At which biaxial strain in the (111) plane does Ga4PN3 (P-43m) have a volume per atom of 13.315 Å³, to within 0.040 Å³? We address this with PET-OMAD-S calculations in UPET 0.3.1. Only the settings -2, -1, 0, +1 and +2 % were available for the runs.

At -2 %, the calculation yields 12.950 Å³.

The result so far is too low. It is known that stretching a crystal usually gives it more volume. The next run therefore uses 0 %. It gives 13.337 Å³. The result is within the tolerance. No further runs are needed.